The aim is to find the strain along [100] under uniaxial stress at which the minimum direct gap of Si3SnC4 (Amm2) comes to 1.296 eV, within 0.008 eV. Calculations with PBEsol in GPAW are used for this. Calculations are possible at -1.6, -0.8, 0, +0.8 and +1.6 % and at no other settings.

The first run, at +1.6 %, gives 1.321 eV. The first value, obtained at the extreme setting, exceeds the target. Only one side is left open, and the next run, with 0 %, gives 1.256 eV. From a straight line through the last two points, about +0.98 % is expected to meet the target. The nearest setting is +0.8 %, and it gives 1.292 eV. This agrees with the target of 1.296 eV within the tolerance. The search stops.